# The minimum direct gap of Ga8Se5S3 (P3m1) as a function of biaxial strain in the (0001) plane

Using r2SCAN+D3(BJ) in VASP, we search for the biaxial strain in the (0001) plane that gives Ga8Se5S3 (P3m1) a minimum direct gap of 1.69 eV, within a tolerance of 0.04 eV. Calculations can be done at -1, 0, +1 and +2 % and at no other settings.

Starting at +1 %, we obtain 1.42 eV. This lies below the target. To see which way the value moves, we run at -1 % as well and get 1.90 eV. From a linear estimate, the target should lie near -0.1 %. The closest setting available is 0 %, giving 1.67 eV. That meets the target, so we stop after three runs.